At which strain along [001] under uniaxial stress does the volume per atom of BaTiO3 (cubic perovskite) reach 12.72 Å³, within 0.01 Å³? Calculations with PBEsol in SIESTA answer this. The calculations can be done at -1, 0, +1 and +2 % only.

We start at +1 %. The result is 12.66 Å³. The current result is too low. Because stretching a crystal usually gives it more volume, the search turned to +2 %, which gave 12.73 Å³. This meets the target of 12.72 Å³ within the tolerance. The search ends after two runs. Between the runs, the value should equal 12.72 Å³ at about +1.86 %.